**Matching a target lattice parameter a within a set of crystals with the rock-salt structure**

The task is to find, among 8 crystals with the rock-salt structure, a crystal with a lattice parameter a of 5.50 Å within 0.10 Å. We calculate one candidate after another with r2SCAN, using the unnamed code.

We already know the mean atomic mass of all candidates, as the following table shows.

| candidate | mean atomic mass (u) |
|---|---|
| LiCl | 21.2 |
| TlI | 165.6 |
| LiF | 13.0 |
| BP | 20.9 |
| LiBr | 43.4 |
| MoN | 55.0 |
| RbBr | 82.7 |
| YbTe | 150.3 |

For crystals with the rock-salt structure, earlier results link a higher mean atomic mass to a larger lattice parameter a in most cases, and this guides the choice.

We start with YbTe, whose lattice parameter a comes out at 6.27 Å. To bring the result down, we look for a crystal with a lower mean atomic mass. RbBr, at 82.7 u, gives 6.93 Å. Instead of approaching the target, the result for RbBr moves away from it. So the mean atomic mass is only part of the picture, and we carry on. With the result above the target, we turn to a lower mean atomic mass. The candidate LiF has a mean atomic mass of 13.0 u and gives 3.99 Å. The last two results suggest, by a straight line, a mean atomic mass of about 48.8 u for the target. Among the candidates left, LiBr (43.4 u) is nearest, and its result is 5.48 Å. The search stops here, after four runs, because this crystal meets the target closely enough.